For TiAl4W (Amm2), the strain along [001] under uniaxial stress is sought at which the mean nearest-neighbour distance equals 2.683 Å within 0.001 Å. The search uses MACE-MPA-0 as implemented in MACE 0.3.16. It should be borne in mind that the workflow permits runs at -1, 0, +1 and +2 % alone.

Starting at −1 % yields 2.670 Å. It is known that stretching a crystal usually moves its atoms apart. With the present value too low, the search therefore moves to +1 %, which returns 2.678 Å. On a linear estimate from the two most recent runs, the target lies near +2.2 %. A run at +2 %, the nearest available setting, gives 2.682 Å. With this the target of 2.683 Å is met to within tolerance, and no further runs are needed.